## Which biaxial strain in the (001) plane gives K2OsBrCl5 (I4mm) the strain normal to the plane we want?

At which biaxial strain in the (001) plane does the strain normal to the plane of K2OsBrCl5 (I4mm) reach 3.4 %, within 0.4 %? I answer this with SevenNet-l3i5 calculations in SevenNet. Runs are available at -3, -1.5, +1.5 and +3 % and at no other setting.

At −1.5 %, the first result is 1.8 %. With the value too low, I look at what we know: a crystal that is stretched in a plane usually gets thinner across it. This points me to −3 %, and that run gives 3.5 %. This meets the target of 3.4 % within the tolerance, and the search stops. If I interpolate between the runs, I expect exactly 3.4 % at about −2.91 %.